For FeCoNi6B4 (Amm2), the question is what pressure gives a density of 8.551 g/cm³, within 0.020 g/cm³. Runs at different settings were calculated in VASP with PBEsol. Only a fixed set of settings is available for the runs, namely 0, 4, 8 and 12 GPa.

A first run is made at 0 GPa, and it gives 8.316 g/cm³. Because pressure raises the density, and the value at this point is too low, it makes sense to move to 4 GPa. This run gave 8.434 g/cm³. Following a straight line through the last two points, the target should be reached at about 8.0 GPa. At 8 GPa, the closest setting available, the result is 8.546 g/cm³. This result is close enough to the target of 8.551 g/cm³, and the search stops after three runs.

For reference, the runs described so far are summarised below in the order in which they were done.

| pressure (GPa) | density (g/cm³) |
|---|---|
| 0 | 8.316 |
| 4 | 8.434 |
| 8 | 8.546 |